# A target minimum direct gap among crystals of three elements

The runs below search 9 crystals of three elements for one with a minimum direct gap of 1.274 eV, within 0.070 eV. Candidates are taken in turn, and each is calculated with PBE in FLEUR MaX-R8.1. The crystal structures used here had already been relaxed with PBEsol before these calculations were run.

The following table lists the candidates together with their mean atomic masses, which were available beforehand.

| candidate | mean atomic mass (u) |
|---|---|
| SrHfO3 (P4/mbm) | 62.82 |
| HfTiO4 (I-4m2) | 48.39 |
| GaInO3 (R-3) | 46.51 |
| AlAgS2 (P3m1) | 49.74 |
| Ba3GeSe4 (Pm-3m) | 100.06 |
| LaIn2N3 (P-3m1) | 68.43 |
| Pb4SeS3 (R-3m) | 125.49 |
| ScGaSb2 (P3m1) | 89.55 |
| ZrTiO4 (Cmmm) | 33.85 |

Earlier results for crystals of three elements show that those with a higher mean atomic mass mostly have a smaller minimum direct gap, and this guided the choice of candidates.

The search starts with SrHfO3, whose minimum direct gap comes out at 3.829 eV. To bring the value down, the search turns to Pb4SeS3, which has a higher mean atomic mass of 125.49 u. Its result is 0.279 eV. According to a linear estimate based on the last two results, a mean atomic mass of about 107.92 u should meet the target. Of the remaining candidates, Ba3GeSe4 lies closest at 100.06 u, and the calculation returns 1.257 eV. With this the search ended, since this crystal meets the target of 1.274 eV, after three runs in total.